To find a volume per atom of 28.94 Å³ within 0.70 Å³ among 11 crystals of space group Fm-3m, candidates are calculated one at a time with SevenNet-0 in SevenNet. The table gives the known mean atomic mass of each candidate.

| candidate | mean atomic mass (u) |
|---|---|
| Ca2HfSnO6 | 47.3 |
| Na2NbSbO6 | 35.7 |
| Sr2ZrPbO6 | 57.0 |
| K2GaAuCl6 | 55.8 |
| TiPb2BiO6 | 76.7 |
| ZrTiGe2O6 | 38.0 |
| CrNi3 | 57.0 |
| In6IrSn2O8 | 73.3 |
| Sr2CaMoO6 | 40.7 |
| BaTi2PbO6 | 53.6 |
| K3LaBr6 | 73.6 |

Earlier results for crystals of space group Fm-3m show that those with a higher mean atomic mass mostly have a larger volume per atom, which guides the choice.

The search begins with Sr2ZrPbO6, with a volume per atom of 15.24 Å³. A higher mean atomic mass should raise the result, so K3LaBr6 (73.6 u) is calculated next, giving 44.34 Å³. A lower mean atomic mass should lower the result, so In6IrSn2O8 (73.3 u) is calculated next, giving 16.68 Å³. The search stopped without a match. A mean atomic mass between 73.3 u and 73.6 u would be expected from the results and the guiding rule, but no candidate left to try falls in that range. The value closest to it was 16.68 Å³, obtained for In6IrSn2O8.